### Finding the pressure at which KNa2CuO2 (I4mm) reaches a wanted minimum direct gap

At which pressure does the minimum direct gap of KNa2CuO2 (I4mm) reach 2.306 eV, within 0.004 eV? We answer this with PBEsol calculations in VASP 6.6.1. Runs can be performed at 0, 4, 8 and 12 GPa, but not at any intermediate setting.

At 4 GPa, the first result is 2.279 eV.

This is too low, and one run does not show which way to go, so we try 8 GPa, which gives 2.298 eV.

Going further in the same direction, to 12 GPa, yields 2.307 eV.

This is within the tolerance, so the search ends here after three runs.

Between the calculated points, a value of exactly 2.306 eV corresponds to about 11.56 GPa.

Below is a summary of every run so far, listed in the order they were done.

| pressure (GPa) | minimum direct gap (eV) |
|---|---|
| 4 | 2.279 |
| 8 | 2.298 |
| 12 | 2.307 |